Matching a required band gap within crystals that contain potassium

Among 12 crystals that contain potassium, one with a band gap of 1.526 eV, within 0.300 eV, is sought. Calculations use PBEsol in FLEUR, one candidate per run. Structural relaxation was done separately, with r2SCAN, prior to these calculations.

Each candidate's mean atomic mass is available in advance, as listed:

```
candidate         structure  mean atomic mass (u)
CsKAu2               P4/mmm                141.49
K2Y2S3O                  Pm                 46.02
KTaO3                   R-3                 53.61
KMgF3      cubic perovskite                 24.08
K2PtCl6               Fm-3m                 54.00
KSrZrNbO6             F-43m                 40.68
Rb2KAlF6              Fm-3m                 35.10
K2Te           antifluorite                 68.60
K2SnCl6              P2_1/c                 45.51
KSn2            cubic Laves                 92.17
K2SiF6                Fm-3m                 24.47
KSnP                 P6_3mc                 62.93
```

For crystals that contain potassium, earlier results show that those with a higher mean atomic mass mostly have a smaller band gap. The next candidate is chosen on this basis. Candidate 1: KSnP. Result: 0.777 eV. The result is below the target, so the next candidate has a lower mean atomic mass: K2PtCl6, at 54.00 u. It gives 1.657 eV. This crystal satisfies the requirement, so no further candidates are checked. Total: two runs.